The phonon-limited electron mobility at 300 K along the stress of LiZnAs (half-Heusler) was to be brought to 1371.3 cm²/(V s), within 50.0 cm²/(V s), by choosing the strain along [110] under uniaxial stress. Each run used r2SCAN in VASP. For the mobility, the bands were fitted to HSE06 in VASP, and the electron–phonon couplings come from a GGA in Quantum ESPRESSO. Runs were possible only at -2, -1, 0, +1 and +2 %.

The search started at 0 %, which gave 802.5 cm²/(V s). One run below the target left the direction open, so the next was made at +2 %. It gave 1378.9 cm²/(V s). That met the target of 1371.3 cm²/(V s) within the tolerance, which closed the search. Interpolating between runs, exactly 1371.3 cm²/(V s) would have been reached at about +1.97 %.